**Matching a prescribed elastic constant C11 within crystals of space group I-4m2**

Which of 9 crystals of space group I-4m2 has an elastic constant C11 of 82.9 GPa, to within 10.0 GPa? The elastic constant C11 is obtained candidate by candidate from PBE calculations in VASP.

Values of formation energy for the candidates, obtained in earlier calculations, are collected in the table below.

| candidate | formation energy (eV/atom) |
|---|---|
| Li2LuInO4 | -2.3753 |
| LuTaO4 | -3.2707 |
| AlGa2As3 | -0.3932 |
| ZrNiRuSi2 | -0.7862 |
| HfGeO4 | -2.5091 |
| CdHg4S5 | -0.2245 |
| Mg5Se3S2 | -1.3130 |
| NbAl2Ni | -0.2778 |
| Zr2TiSiO8 | -3.1598 |

Earlier results for crystals of space group I-4m2 show that those with a higher formation energy mostly have a lower elastic constant C11. This trend guides the choice of candidates.

1. The search begins with Zr2TiSiO8, whose elastic constant C11 comes out as 335.6 GPa.
2. The value lies above the target. The search therefore moves to NbAl2Ni, with a higher formation energy of -0.2778 eV/atom, and obtains 181.2 GPa.
3. Since the result is too high, CdHg4S5 is chosen next for its higher formation energy (-0.2245 eV/atom). Its calculation yields 78.4 GPa.

The result matches the target of 82.9 GPa within the tolerance, so this is the crystal that was looked for.